For KCaCO3F (P-6m2), the biaxial strain in the (0001) plane giving a volume per atom of 14.031 Å³ within 0.040 Å³ is located by calculations with PET-MAD-S 1.6 in UPET 0.3.1. Calculations are available only at the following settings: -2, -1, 0, +1 and +2 %.

Run 1 is made at 0 % and gives 14.225 Å³. It is known that stretching a crystal usually gives it more volume. As the value was too high, the search moved to -2 %, and the result was 13.793 Å³. From a straight line through the two latest runs, the target lies at about -0.9 %. The nearest setting available is -1 %. It gives 14.008 Å³. This meets the target within the tolerance. In total, three runs were needed.